**Search over biaxial strain in the (0001) plane for a target bulk modulus of ScAlN2 (R-3m)**

Target: a bulk modulus of 258.22 GPa for ScAlN2 (R-3m), within 2.00 GPa. Parameter: biaxial strain in the (0001) plane. Method: PBEsol in Quantum ESPRESSO. Only the settings -2.4, -1.6, -0.8 and 0 % can be run.

Run 1 at 0 % gives 233.47 GPa.
Because the first run was made at an end setting and gave a value below the target, the search can continue on one side only. The next run uses -0.8 % and gives 246.16 GPa.
A straight line through the last two runs reaches the target at about -1.56 %. The nearest available setting is -1.6 %, which gives 259.43 GPa.
The result is within the tolerance, so no further runs are needed. Total: three runs.